Here the search runs over 11 crystals of three elements. The aim is a density of 2.48 g/cm³, within 0.40 g/cm³, and each candidate is calculated separately with LDA in VASP 6.6.1.

For every candidate the mean atomic mass is already known, and the table below lists it.

| candidate | structure | mean atomic mass (u) |
|---|---|---|
| Si3SnO8 | R3m | 28 |
| ZnGeN2 | P-6m2 | 42 |
| Al2BiSb | R3m | 96 |
| AuPd2Bi | Heusler | 155 |
| NaBrF | I4/mmm | 41 |
| Ta2GaMo | Heusler | 132 |
| Ga2TeSe | P-6m2 | 87 |
| MgHfO3 | P4mm | 50 |
| V6PN2 | P312 | 41 |
| La2Al3In | Pmm2 | 79 |
| TiSiC2 | P6_3mc | 25 |

In earlier results for crystals of three elements, the crystals whose mean atomic mass is higher mostly have a density that is higher. This trend guides the choice.

We begin with NaBrF and obtain 3.80 g/cm³. This is too high, so the next candidate should have a lower mean atomic mass: Si3SnO8, with a mean atomic mass of 28 u. It gives 2.38 g/cm³. Since the result is within the tolerance, the search has found its crystal.